Finding the crystal among crystals of space group P4/mmm that contain selenium with the wanted maximum zone-centre phonon frequency without LO shift

Which of these 10 crystals of space group P4/mmm that contain selenium has a maximum zone-centre phonon frequency without LO shift of 130.3 cm⁻¹, within 10.0 cm⁻¹? We calculate the maximum zone-centre phonon frequency without LO shift one candidate at a time with PBEsol in Quantum ESPRESSO. The table gives the known mean atomic mass of each candidate.

```json
[
  {"candidate": "CaCuSe2", "mean atomic mass (u)": 65.4},
  {"candidate": "Mg3ZnSe4", "mean atomic mass (u)": 56.8},
  {"candidate": "CdPbSe2", "mean atomic mass (u)": 119.4},
  {"candidate": "Cd3SnSe4", "mean atomic mass (u)": 96.5},
  {"candidate": "Ba2SeS", "mean atomic mass (u)": 96.4},
  {"candidate": "Ge2SeS", "mean atomic mass (u)": 64.1},
  {"candidate": "K3BaSe2Cl", "mean atomic mass (u)": 64.0},
  {"candidate": "SrLi4Se2I2", "mean atomic mass (u)": 58.6},
  {"candidate": "K3BaSe2I", "mean atomic mass (u)": 77.1},
  {"candidate": "Li4PbSe2I2", "mean atomic mass (u)": 71.9}
]
```

Previous calculations on crystals of space group P4/mmm that contain selenium show a pattern: where the mean atomic mass is higher, the maximum zone-centre phonon frequency without LO shift is mostly lower. This steers our choice. The first candidate is SrLi4Se2I2, and it gives 412.3 cm⁻¹. That is too high, so we moved to a crystal with a higher mean atomic mass: CdPbSe2, at 119.4 u. It gives 128.4 cm⁻¹. With that, we have found the crystal we wanted, and no further candidates need checking.